Matching a set density for Au5Pd3Sn8 (P-3m1) by varying the biaxial strain in the (0001) plane

To find the biaxial strain in the (0001) plane giving Au5Pd3Sn8 (P-3m1) a density of 10.921 g/cm³ (tolerance 0.020 g/cm³), a series of PBEsol calculations was carried out in VASP 6.6.1. Calculations are available only at -1.5, -0.75, 0, +0.75 and +1.5 %.

Starting at 0 %, the result is 10.990 g/cm³. At this stage the result is too high. It is known that stretching a crystal usually lowers its density, so the search moved to +1.5 %, which gave 10.826 g/cm³.

A straight line through the last two runs reaches the target at about +0.63 %. The nearest available setting is +0.75 %, which gives 10.909 g/cm³. That is close enough to the target of 10.921 g/cm³, and the search stops after three runs.